The question is at which strain along [010] under uniaxial stress the band gap of KSn2BiO6 (Amm2) reaches 0.877 eV, within 0.007 eV. It is answered by PBE calculations in Quantum ESPRESSO. Runs can be performed at the following settings only: -2, -1, 0, +1 and +2 %.

At 0 %, a value of 0.957 eV is found in the first run. The result is too high, and the direction cannot be told from a single run. At −2 %, 1.016 eV is then found. Linear estimation from the last two runs points to about +2.7 %, so +2 % is used as the nearest setting. This yields 0.881 eV. This result is accepted, as it falls within the tolerance of the target. The search required three runs.